The question was at which biaxial strain in the (001) plane the density of Ge3N4 (Fd-3m) reaches 6.530 g/cm³, within 0.010 g/cm³. I answered it with PET-MAD-S 1.6 calculations in UPET. For the setting itself, the options are limited to -1.5, -0.75, 0, +0.75 and +1.5 %.

At 0 %, the first result was 6.584 g/cm³.

With the current value too high, and given that stretching a crystal usually lowers its density, the sensible next step was +0.75 %. It produced 6.528 g/cm³. With that, the target of 6.530 g/cm³ is met within the tolerance, and the search is done.